Finding the right biaxial strain in the (0001) plane for a chosen band gap in SnS2 (CdI2 type)

We look for the biaxial strain in the (0001) plane that gives SnS2 (CdI2 type) a band gap of 1.911 eV, within 0.010 eV. Each run is a G0W0@LDA calculation in ABINIT. The crystal structures were relaxed beforehand with a different method, PBE+D3(BJ). Runs were possible at a fixed set of settings only. These were -0.8, 0, +0.8 and +1.6 %.

The search begins at 0 %, with a result of 2.131 eV. That is too high. One run does not show which way to go, so we try +0.8 %. It gives 2.029 eV. Draw a straight line through the last two points. It reaches the target near +1.73 %. At +1.6 %, the nearest option, the result is 1.912 eV. The value is within the tolerance. No further runs are needed.